Goal: a mean nearest-neighbour distance of 2.447 Å (within 0.001 Å) for Fe4Co2NiPd (P4mm), to be reached by adjusting the pressure. All runs used PBEsol in VASP. Settings available for the runs: 0, 2, 4 and 6 GPa. Nothing in between could be run.

The first run, at 0 GPa, gave 2.454 Å. So far the result was too high. It is known that pressure usually brings the atoms closer together. On that basis 4 GPa was chosen next. It gave 2.441 Å.

Fitting a straight line to the last two runs gave about 2.2 GPa. The closest setting on hand, 2 GPa, was run next and gave 2.447 Å. The search ended here, since the result was inside the tolerance. Total: three runs.